**Setting the density of Fe (I4/mmm) through the choice of biaxial strain in the (001) plane**

Which biaxial strain in the (001) plane gives Fe (I4/mmm) a density of 8.349 g/cm³, within 0.010 g/cm³? Runs with PBE in the unnamed plane-wave code settle it. Calculations are limited to the settings 0, +0.8, +1.6 and +2.4 %.

Starting point: 0 %, giving 8.592 g/cm³.
So far the result is too high, and stretching a crystal usually lowers its density. The search therefore moves to +1.6 % and obtains 8.425 g/cm³.
From a straight line through the last two points, the target lies at about +2.33 %. At +2.4 %, the nearest available setting, the run gives 8.343 g/cm³.
That meets the target 8.349 g/cm³ within the tolerance. Search complete after three runs.